### Which of the crystals of two elements has the wanted band gap

The question is which of 9 crystals of two elements has a band gap of 5.95 eV, within 0.20 eV. The band gap is calculated for one candidate at a time with HSE06@PBE in GPAW. All structures had first been relaxed using PBE. The mean atomic mass of each candidate is already known and is listed below.

| candidate | structure | mean atomic mass (u) |
|---|---|---|
| GeC7 | P-43m | 20 |
| NaH | rock salt | 12 |
| AgCl | zinc blende | 72 |
| AgBr | zinc blende | 94 |
| In2O3 | P6/mmm | 56 |
| SnO2 | P3_221 | 50 |
| Ga2Se3 | Cc | 75 |
| BeSe | zinc blende | 44 |
| BeH2 | P3_121 | 4 |

For crystals of two elements, earlier results suggest that a higher mean atomic mass mostly goes with a smaller band gap, and the choice of candidates follows this. The first candidate is Ga2Se3, and its band gap comes out as 1.81 eV. Since the value is too low, a lower mean atomic mass is needed. BeH2 has 4 u and gives 6.99 eV. A straight line through the last two results puts the target at a mean atomic mass of about 18 u. Of those left, GeC7 comes nearest (20 u). It gives 3.46 eV. A linear estimate from the last two results gives a mean atomic mass of about 9 u. The closest remaining candidate is NaH (12 u). Its result is 4.83 eV. Summary after four runs: the search found no crystal. With 5.95 eV as the target, the search rule and the results in hand place the wanted mean atomic mass between 4 u and 12 u, and no remaining candidate has a value there. The closest result was 6.99 eV, for BeH2.